We determine the biaxial strain in the (100) plane at which the minimum direct gap of MgZnSe2 (Cm) reaches 2.87 eV to within 0.01 eV, using HSE06@PBE calculations performed with GPAW 26.7.0. The geometries used here were obtained from an earlier relaxation with r2SCAN. Runs could be performed exclusively at -1.6, -0.8, 0, +0.8 and +1.6 %, and no intermediate settings were considered.

The first run, at 0 %, gives 2.96 eV.

The result exceeds the target. As the direction of the dependence is not yet known, a further run at -0.8 % is performed, yielding 2.98 eV.

The direction proved wrong. A run at +1.6 %, on the opposite side, gives 2.78 eV.

A linear estimate from the last two runs gives about +0.52 %. The nearest setting that can be used is +0.8 %, yielding 2.87 eV.

This falls within the tolerance, and the search is accordingly concluded.